# Which of the single layers meets a target work function

The task is to find which of 10 single layers has a work function of 5.0 eV, to within 0.1 eV. Calculations with r2SCAN in the unnamed plane-wave code give the work function of one candidate at a time.

Earlier calculations supply the mean nearest-neighbour distance for all candidates, and the table below lists them.

| candidate | mean nearest-neighbour distance (Å) |
|---|---|
| Sb2Se2O | 2.5004 |
| ZrSnTe4 | 2.9222 |
| In2SnTe4 | 2.9787 |
| NbSnS4 | 2.5008 |
| TaNbS4 | 2.4657 |
| Nb2W2MoS10 | 2.4162 |
| TaSnS4 | 2.4888 |
| TaMo3Te8 | 2.7372 |
| ZrHfSn2Se8 | 2.6879 |
| VSnS4 | 2.4378 |

Among single layers, a larger mean nearest-neighbour distance mostly goes with a smaller work function, as earlier results show. The search uses this to pick candidates.

1. For the first candidate, TaNbS4, the calculation gives 6.1 eV.
2. The value lies above the target, and ZrSnTe4, with a larger mean nearest-neighbour distance of 2.9222 Å, comes next. The calculation yields 5.5 eV.
3. Too high, so we pick a crystal with a larger mean nearest-neighbour distance. The choice is In2SnTe4, at 2.9787 Å, which gives 5.1 eV.

This crystal fits the target of 5.0 eV, and the search concludes after three runs in total.